Our question concerns AlAgTe2 (I-42d): for which strain along [110] under uniaxial stress is its transverse strain equal to -0.25 %, within a tolerance of 0.05 %? We answer it by calculation, using the unnamed code with r2SCAN. The calculations can be carried out only at the following settings: -1.6, -0.8, +0.8 and +1.6 %.

We begin at +1.6 % and obtain -0.54 %. Our result is too low, and we use what is known to decide the next step. As a crystal that is stretched in one direction usually shrinks across it, the appropriate setting is -0.8 %. With it we obtain 0.27 %. Assuming a straight line through the two most recent points, we expect the target at about +0.74 %. The run at +0.8 %, the nearest available setting, gives -0.27 %. Since this value is close enough to the target of -0.25 %, the search is complete. It took three runs.